### Selecting from crystals of space group Pm-3m by band gap

Target: a band gap of 0.693 eV, within 0.100 eV, among 11 crystals of space group Pm-3m. Candidates are run one by one with HSE06 in PySCF 2.15.1. Before these calculations, each structure was relaxed with PBEsol. Each candidate's mean atomic mass is known beforehand, as listed below.

```
candidate  mean atomic mass (u)
Sr4Te3Se                 101.53
Pb4Se3S                  137.22
Ca3SnSe                   63.58
Li4HI3                    51.18
Pb4SeS3                  125.49
Ca4TeS3                   48.01
K4HI3                     67.26
Sr3SnO                    79.51
Ca4Te3Se                  77.76
Ba4Te3Se                 126.39
K4H3I                     35.79
```

Guide for crystals of space group Pm-3m, from earlier results: a higher mean atomic mass mostly comes with a smaller band gap.

The first candidate is K4H3I. Its band gap comes out at 4.021 eV. The result exceeds the target, so the search moves to a higher mean atomic mass: Sr4Te3Se (101.53 u) yields 2.645 eV. Above the target. A higher mean atomic mass is tried with Pb4Se3S (137.22 u), which gives 0.611 eV. That matches the target of 0.693 eV, so this is the crystal sought. The search ends after three runs.